Calculations in GPAW with PBE give the density of one candidate at a time. The search covers 10 crystals of space group P-6m2 that contain tungsten. The target is 9.94 g/cm³, within 0.10 g/cm³. The mean atomic mass of each candidate is already known:

| candidate | mean atomic mass (u) |
|---|---|
| NbAlW | 101 |
| NbWSb2 | 130 |
| TaWB4 | 68 |
| TiWC2 | 64 |
| TaAlW | 131 |
| VWB4 | 46 |
| HfAlW | 130 |
| ZrHfWC | 116 |
| NbWB4 | 53 |
| AlCo6W | 71 |

Earlier results for crystals of space group P-6m2 that contain tungsten show a trend. Those with a higher mean atomic mass mostly have a higher density. This guides the choice.

Candidate one is NbWB4. Its calculated density is 9.29 g/cm³. The value is below the target. Next is AlCo6W, with a higher mean atomic mass of 71 u. It gives 10.14 g/cm³. By a straight line through the last two points, the target needs a mean atomic mass near 67 u. TaWB4 is closest, at 68 u, and gives 11.86 g/cm³. For TaWB4, the value went the wrong way. So mean atomic mass alone does not decide the result. We continue. As the value was too high, TiWC2 was taken next because of its lower mean atomic mass of 64 u. A value of 10.00 g/cm³ was obtained. The result matches 9.94 g/cm³ within the tolerance. The search among the crystals stops here.